**Finding the biaxial strain in the (001) plane at which Nb2AsP (Pc) reaches a target volume per atom**

The question: at which biaxial strain in the (001) plane does the volume per atom of Nb2AsP (Pc) reach 17.07 Å³, within 0.05 Å³? We answer it with MACE-MPA-0 calculations in MACE. Runs are possible only at -3, -1.5, 0, +1.5 and +3 %.

First run: 0 %. Result: 16.49 Å³. The value so far is too low. Since stretching a crystal usually gives it more volume, the next setting is +1.5 %. It gives 16.75 Å³. From the last two runs, a linear estimate gives about +3.3 %. The closest setting we can use is +3 %. This gives 17.04 Å³. Close enough. The search stops after three runs.

The table sums up the runs. The rows follow the order of calculation.

```
strain (%)  volume per atom (Å³)
0                          16.49
1.5                        16.75
3                          17.04
```